Task: find the pressure at which the mean nearest-neighbour distance of Sc (hcp) reaches 3.15 Å, within 0.01 Å. Calculations with PBE in SIESTA 5.4.2 answer this. Runs are possible only at 0, 1.5, 3 and 6 GPa.

At 0 GPa, the first result is 3.21 Å. The value so far is too high. Since pressure usually brings the atoms closer together, the next setting is 1.5 GPa. It gives 3.18 Å. Drawing a straight line through the last two results puts the target at about 3.0 GPa. The run at 3 GPa, the nearest setting, gives 3.15 Å. That is within the tolerance of the target, so the search ends.